**Setting the density of TaCrWC (P-3m1) by means of strain along [0001] under uniaxial stress**

This section looks for the strain along [0001] under uniaxial stress that gives TaCrWC (P-3m1) a density of 13.538 g/cm³, within 0.010 g/cm³. All runs use PET-MAD-S 1.6 in UPET 0.3.1. Calculations are available only at -2.4, -1.2, 0, +1.2 and +2.4 %.

The first run is at 0 %. It gives 13.610 g/cm³.

A result that is too high calls for a change of setting. The change is chosen because stretching a crystal usually lowers its density. +1.2 % is taken next. It yields 13.541 g/cm³.

This value is close enough to the target. The search is complete.